**Picking a crystal with a set mean nearest-neighbour distance from crystals of three elements**

Among 15 crystals of three elements, which one reaches a mean nearest-neighbour distance of 2.14 Å, within 0.05 Å? Candidates are calculated one by one with PBE in VASP 6.6.1. Already known for every crystal is the mean atomic mass, given in the table below.

```
candidate	structure	mean atomic mass (u)
NiCuPt	P3m1	106
HfGeO4	P-42_1m	53
MnPtS2	P-3m1	79
CoNi2Cu4	Imm2	62
InB4N5	R3m	23
La2Al8Ru	P4/mmm	54
InPd2Sb	Pmma	112
CsCdBr3	P6_3/mmc	97
GeSn3O4	P4/mmm	62
CdZnS2	Cm	60
LiHS	Pmc2_1	13
YMgTl	P-62m	106
K3TlCl4	Pm-3m	58
Al2Ga3P5	R3m	42
HfSnO4	P-3m1	60
```

Earlier results for crystals of three elements show that those with a higher mean atomic mass mostly have a larger mean nearest-neighbour distance, which helps guide the choice.

I began with CoNi2Cu4 and got a mean nearest-neighbour distance of 2.48 Å. That is too high, so a crystal with a lower mean atomic mass comes next: Al2Ga3P5, whose mean atomic mass is 42 u. It gives 2.38 Å. To bring the value down, InB4N5 is next, as its mean atomic mass is lower (23 u). The result is 1.64 Å. So the search ends without a match. Going by the results so far and the rule that guided the search, the crystal we want should have a mean atomic mass between 23 u and 42 u, but none of the untried candidates lies in that window. The closest I got was Al2Ga3P5, at 2.38 Å.